Candidate by candidate, PBEsol+D3 calculations in SIESTA test 8 films that contain tellurium for a minimum direct gap within 0.040 eV of 0.890 eV. From earlier calculations, the mean nearest-neighbour distance of each candidate is known. The values are as follows.

```
candidate,crystal structure,film,mean nearest-neighbour distance (Å)
Hg5TeSe4(100),I-4m2,6.6 Å,2.66
HgCdTe2(100),Pmn2_1,6.9 Å,2.77
HgTe(10-10),wurtzite,12.0 Å,2.77
Zn2TeSe(10-10),–,"7 Å, Se at the surface",2.46
ZnHg2Te3(010),Imm2,20.6 Å,2.70
ZnTe(10-10),–,"7 Å, Te at the surface",2.58
CdTe(11-20),wurtzite,9.2 Å,2.77
Zn3Te2Se(11-20),P3m1,6.4 Å,2.52
```

Among films that contain tellurium, a larger mean nearest-neighbour distance mostly goes with a smaller minimum direct gap, according to earlier results. The search uses this to pick its next candidate.

1. We begin with ZnHg2Te3(010), which gives 0.615 eV.
2. The result falls short. The next candidate, Hg5TeSe4(100), has a smaller mean nearest-neighbour distance of 2.66 Å and yields 0.877 eV.

This is the crystal the search is after, found after two runs.